Sought: which of 12 point defects in crystals that contain arsenic has a change in volume per atom of 1.493 %, within 0.100 %. The change in volume per atom is calculated with PET-OMat-S+D3(BJ) in UPET, one candidate at a time.

Earlier calculations give the following values of distance to the site's neighbours for the candidates.

```
candidate    crystal structure                                                                 defect  mean distance to neighbours (Å)
GaInAsP                   P3m1                                             Ge-doped, cell of 36 atoms                            2.401
Al5In2As4P3                R3m                                             Si-doped, cell of 42 atoms                            2.436
Al4SbAs3                    Cm  Si-doped, +1.2% biaxial strain in the (10-10) plane, cell of 32 atoms                            2.509
In3AsP2                   P3m1                                             Ru-doped, cell of 24 atoms                            2.311
Al4AsP3                     Pm                                                               6.25% Ge                            2.384
Al3SbAs2                  P3m1                                              P-doped, cell of 24 atoms                            2.416
Li4Zn4As3P               P-43m                                             Te-doped, cell of 24 atoms                            2.716
Ta2Nb2AsP3                  C2                                             Sn-doped, cell of 32 atoms                            2.677
Ga3In2As5                  R3m                                             Pb-doped, cell of 30 atoms                            2.709
Al6SbAsP4                   Cm                                             Si-doped, cell of 36 atoms                            2.395
In2SbAs                  P-4m2                                                               12.5% Sn                            2.692
TaNbAsP                     Pc                                             Mo-doped, cell of 32 atoms                            2.532
```

Earlier results for point defects in crystals that contain arsenic show that those with a larger distance to the site's neighbours mostly have a larger change in volume per atom. This was used to guide the choice.

1. A first calculation, for Te-doped Li4Zn4As3P, gives 4.184 %.
2. Since the last value exceeds the target, a candidate with a smaller distance to the site's neighbours is chosen. Si-doped Al4SbAs3 (2.509 Å) gives -0.003 %.
3. Too low. Next comes Sn-doped Ta2Nb2AsP3, whose distance to the site's neighbours is larger (2.677 Å). Result: 1.454 %.

The target of 1.493 % is met by this crystal. The search is complete after three runs.